Among 11 crystals that contain titanium, a crystal is sought with a volume per atom of 15.3 Å³, within a tolerance of 0.2 Å³. The volume per atom of each candidate is calculated in turn with r2SCAN, using VASP. The table below gives the mean atomic mass of every candidate, which is known in advance.

```
candidate    structure  mean atomic mass (u)
Ti4TaW3C4           Cm                 81.00
TiAu            P4/nmm                122.42
TiIr2Mo5         P-4m2                114.01
ZrTi2GeO8        I-42m                 32.30
NaTi2BiO6         C2/m                 42.37
ZrHf2TiC2N2     P4/mmm                 68.51
TiSnO4            Pnc2                 38.43
Zr2HfTiN4         C2/m                 58.10
TiVSi2            Immm                 38.74
Ti4Ni3IrSi4         Pm                 56.01
Ti4NbN5           C2/m                 35.44
```

In earlier results for crystals that contain titanium, the mean atomic mass and the volume per atom mostly rise together, those with a higher mean atomic mass having a larger volume per atom. This serves as a guide to the choice.

The first calculation, for TiVSi2, gives a volume per atom of 13.6 Å³. This result is too low, so a crystal with a higher mean atomic mass is taken next: Zr2HfTiN4, with a mean atomic mass of 58.10 u. It gives 11.3 Å³. The result for Zr2HfTiN4 has moved away from the target, contrary to the rule of thumb, which indicates that the mean atomic mass is not the only factor involved. The search nonetheless continues. Being too low, this value points to a crystal with a higher mean atomic mass. TiIr2Mo5, with 114.01 u, is calculated next and gives 15.4 Å³. This identifies the crystal sought, and the search concludes after three runs.